This brief seeks the pressure that brings the lattice parameter b of Co4Ni3Cu (Pmmm) to 3.509 Å within 0.002 Å, using LDA in the unnamed plane-wave code. Calculations are restricted to 0, 2, 4 and 6 GPa, with no values in between.

The first run, at 0 GPa, gives 3.513 Å. With the result too high and given that pressure usually shortens the lattice parameters, the search moves to 4 GPa: 3.493 Å.

With the target bracketed by 0 GPa and 4 GPa, the next run is at 2 GPa, which gives 3.502 Å. Between 0 GPa and 2 GPa the result crosses 3.509 Å, but no available setting gets close enough. The nearer of the two is 0 GPa (3.513 Å). A straight-line estimate places the target at about 0.7 GPa.